Goal: find among 8 crystals of space group P-3m1 that contain nitrogen a crystal whose minimum optical phonon frequency is 214.93 cm⁻¹, within 3.00 cm⁻¹. Each candidate was calculated separately with r2SCAN in the unnamed code.

Values of mean nearest-neighbour distance for all candidates were available from earlier calculations:

| candidate | mean nearest-neighbour distance (Å) |
|---|---|
| NbAlN2 | 2.085 |
| Zr2TaC2N | 2.280 |
| Hf2TaC2N | 2.258 |
| TiTaN2 | 2.169 |
| ZrTaN2 | 2.241 |
| Ti2TaC2N | 2.160 |
| HfTi2C2N | 2.178 |
| ZrHf2CN2 | 2.289 |

Earlier results for crystals of space group P-3m1 that contain nitrogen showed that those with a larger mean nearest-neighbour distance mostly have a lower minimum optical phonon frequency. This guided the choice of candidates. We started with TiTaN2, which gave 190.03 cm⁻¹. The result fell short of the target, so we went to NbAlN2, whose mean nearest-neighbour distance of 2.085 Å is smaller. It gave 215.80 cm⁻¹. So this was the crystal in question, found after two runs.